We want the biaxial strain in the (0001) plane that brings the elastic constant C11 of InAgO2 (R-3m) to 164.7 GPa, allowing 0.8 GPa either way. Calculations with PBEsol in Quantum ESPRESSO 7.5 settle this. We can only run the calculation at -1, -0.5, 0, +0.5 and +1 %.

At 0 %, the first run gives 172.7 GPa. That is too high, and one run does not tell us which way to go, so we try a second run at +0.5 %. It gives 168.6 GPa. A straight line through the last two runs reaches the target at about +0.98 %. The nearest available setting is +1 %, which gives 164.3 GPa. That falls within the tolerance, which finishes the search after three runs.